We seek the biaxial strain in the (001) plane for which the calculated volume per atom of MoTe2 (P2_1/m) equals 25.037 Å³ within 0.040 Å³. All runs use PBE+D3(BJ) in VASP. Calculations are available only at the following settings: 0, +1, +2 and +3 %.

A first calculation at +2 % gives 24.755 Å³.
So far the value is too low. It is known that stretching a crystal usually gives it more volume. The search therefore moves to +3 %, with the result 25.053 Å³.
The target is reached within the tolerance after two runs, and the search ends here.
Linear interpolation between the runs places the exact value 25.037 Å³ at roughly +2.95 %.